## Finding the biaxial strain in the (111) plane that gives CaMgGe (half-Heusler) a chosen density

At which biaxial strain in the (111) plane does the density of CaMgGe (half-Heusler) reach 2.93 g/cm³, within 0.01 g/cm³? This section answers the question with SevenNet-0 calculations in SevenNet. Calculations are available at -3, -2, -1 and 0 % and at no other settings.

The search begins with a run at 0 %, which gives 2.90 g/cm³.

To correct a value that is too low, we use the fact that stretching a crystal usually lowers its density. This leads to -1 %, and the run gives 2.93 g/cm³. With 2.93 g/cm³ at -1 %, the target is reached, and the search is complete.